# Control of volume per atom in Pd4Si3Ge (Pm) by biaxial strain in the (010) plane

At what biaxial strain in the (010) plane does the volume per atom of Pd4Si3Ge (Pm) reach 15.44 Å³, within 0.01 Å³? Calculations with PBE in VASP are used to answer this. The available settings are limited to -3, -2, -1 and 0 %.

We start at −1 %, which gives 15.36 Å³. Given that stretching a crystal usually gives it more volume and that the present value is too low, the next run uses 0 %. Its result is 15.44 Å³. This meets the target of 15.44 Å³ within the tolerance, and no further runs are needed.